The search concerns SiGe (zinc blende) and asks which thickness of a hydrogen-capped film with (110) faces brings its minimum direct gap to 1.123 eV, within 0.060 eV. The answer is obtained from PBEsol calculations in GPAW 26.7.0. Calculations are available only at 3.9, 5.9, 7.8 and 9.8 Å.

Initially, a run is made at 9.8 Å. It returns 0.981 eV.

A value that is too low at the very edge of the range leaves only one direction open. Accordingly, 7.8 Å is tried next, with a result of 1.144 eV.

This lies within the tolerance, and no further runs are required.